**Choosing the biaxial strain in the (0001) plane for a desired density in TaSnS2 (P6_3/mmc)**

The target is a density of 7.494 g/cm³ for TaSnS2 (P6_3/mmc), with a tolerance of 0.020 g/cm³, and the setting to be varied is the biaxial strain in the (0001) plane. The calculations are done with PBEsol in SIESTA. Runs can be carried out only at -1, 0, +1 and +2 %, so the answer has to be found among these settings.

The search begins at 0 %, where the result is 7.357 g/cm³.

Stretching a crystal usually lowers its density, as is known from physics. With the current value too low, this fixes the side on which the next setting lies, and -1 % was therefore run. Its result was 7.487 g/cm³. The value now agrees with the target of 7.494 g/cm³ within the tolerance, and the search is complete after two runs.